YScInN3 (P3m1): strain normal to the plane against biaxial strain in the (10-10) plane

Runs in VASP with PBEsol are used to find the biaxial strain in the (10-10) plane at which the strain normal to the plane of YScInN3 (P3m1) comes to -0.449 %, to within 0.100 %. Runs are possible only at -1.6, -0.8, +0.8 and +1.6 %.

First run at -1.6 %: the result is 1.030 %. So far the result is too high. It is known that a crystal that is stretched in a plane usually gets thinner across it. The search therefore moves to +0.8 %, which gives -0.483 %. This lies close enough to the target of -0.449 %, and the search stops after two runs. Between the runs, an interpolation puts exactly -0.449 % at about +0.746 %.